PbTiO3 (P4mm): matching a target density through the strain along [001] under uniaxial stress

For PbTiO3 (P4mm), we looked for the strain along [001] under uniaxial stress at which the density was 8.074 g/cm³, give or take 0.007 g/cm³. We ran PET-OMAD-S in UPET at one setting after another. We could only run calculations at -3.6, -2.4, -1.2 and 0 %, so we limited the search to these settings.

The first run, at 0 %, gave 7.987 g/cm³.

At this point the value was too low. We knew that stretching a crystal usually lowers its density, so we chose -2.4 % as the next setting, on the side that this pointed to. It gave 8.073 g/cm³. That result fell within the tolerance of the target, and we ended the search after two runs.